## Looking through crystals of space group C2/m for the required band gap

The task is to find, among 13 crystals of space group C2/m, a crystal whose band gap is 5.68 eV to within 0.20 eV. Each candidate is calculated separately using the unnamed plane-wave code with r2SCAN+rVV10.

The candidates are listed below with their known values of mean atomic mass.

| candidate | mean atomic mass (u) |
|---|---|
| Al2O3 | 20.39 |
| SiGeSn | 73.14 |
| Sc4GaN5 | 31.96 |
| Li2TaNbO6 | 38.37 |
| MnI2 | 102.91 |
| Ta8Nb2Ge5 | 133.10 |
| ScAl3Ga2N6 | 29.12 |
| Ta8Nb2C5 | 112.90 |
| Ba2SiN2Cl2 | 57.38 |
| Ta8Nb2Si5 | 118.26 |
| Zr2TaS6 | 61.75 |
| SiGePb | 102.64 |
| Co2As2O7 | 34.52 |

I used a trend from earlier results for crystals of space group C2/m. Those with a higher mean atomic mass mostly have a smaller band gap.

Starting with Co2As2O7, I get 1.43 eV for the band gap. The value is too low. So the next pick is Al2O3, whose mean atomic mass is lower, at 20.39 u. It gives 5.55 eV. With this result, I have found the crystal I was looking for, after two runs.